# Target band gap for ScInN2 (P-4m2): search over strain along [001] under uniaxial stress

The search looks for the strain along [001] under uniaxial stress that brings the band gap of ScInN2 (P-4m2) to 2.165 eV within 0.006 eV, using G0W0@PBEsol calculations in VASP. Structure relaxation was done separately, with PBEsol. Calculations can be run at -1.2, 0, +1.2 and +2.4 % and at no other settings.

At 0 %, the first calculation gives 2.132 eV. To find the direction from a result that is too low, a second run is made at +1.2 %, giving 2.092 eV. The last two runs give a linear estimate of about -1.0 %, so the next run is at -1.2 %, the nearest available setting. It gives 2.169 eV. With this result inside the tolerance, the search for 2.165 eV is complete.